Finding a wanted mean nearest-neighbour distance among crystals of three elements

Among 14 crystals of three elements, you look for a mean nearest-neighbour distance of 2.2542 Å, with a tolerance of 0.0400 Å. The calculations run one by one in UPET with PET-MAD-S 1.6+D3(BJ).

The table gives the mean atomic mass, already known, for every candidate.

| candidate | mean atomic mass (u) |
|---|---|
| Nb2Br5Cl3 (Cm) | 69.2 |
| AlB2N3 (Imm2) | 15.1 |
| Al2InF9 (P4/mmm) | 28.3 |
| ZnCdO2 (P3m1) | 52.4 |
| ZnCd2Te3 (C2) | 112.2 |
| Ca3MgF8 (Immm) | 24.7 |
| YGa2N3 (P-3m1) | 45.1 |
| GaIn3N4 (R3m) | 58.8 |
| Ca4CCl4 (I4/mmm) | 34.9 |
| CdGeP2 (I-42d) | 61.7 |
| Ti3GeO8 (C2/m) | 28.7 |
| Ca4ZnO5 (I4/mmm) | 30.6 |
| CdSiAs2 (I-42d) | 72.6 |
| InB7N8 (Cmm2) | 18.9 |

Among crystals of three elements, those with a higher mean atomic mass mostly have a larger mean nearest-neighbour distance in earlier results, and this guides our choice.

First you compute Ca4CCl4 and get 2.6978 Å.

The value is too high. Next is InB7N8, whose mean atomic mass of 18.9 u is lower, and the result is 1.4875 Å.

Joining the last two results by a straight line, you expect the target at a mean atomic mass of about 29.0 u. You pick Ti3GeO8, at 28.7 u, and get 1.9102 Å.

From a linear estimate, the target sits at a mean atomic mass of about 36.7 u. Ca4ZnO5, with 30.6 u, is the nearest candidate left and gives 2.2362 Å.

The value is close enough to 2.2542 Å, so this crystal is the answer.